**Which of the crystals of space group R3m that contain carbon meets the mean nearest-neighbour distance target**

Using r2SCAN+rVV10 in VASP, candidates from 13 crystals of space group R3m that contain carbon are calculated in turn to find a mean nearest-neighbour distance of 2.09 Å, within 0.02 Å. Candidates with their known mean atomic mass:

```
candidate,mean atomic mass (u)
ZrTaCN,75
Si2C3,18
Ge2C3,36
SiSn2C,69
Si7GeC6,24
TaSnPbC,130
GeSn4C3,73
GeC,42
NbBiC2,81
ZrSi4Ge2C3,38
TiWC,81
TaSiC2,58
Si2GeC2,31
```

Earlier results for crystals of space group R3m that contain carbon show that those with a higher mean atomic mass mostly have a larger mean nearest-neighbour distance. This guides the choice.

Starting with TaSnPbC: 2.35 Å. Since the value is too high, TiWC is tried next for its lower mean atomic mass of 81 u. It gives 2.10 Å. Found after two runs: this crystal is within the tolerance of the target value.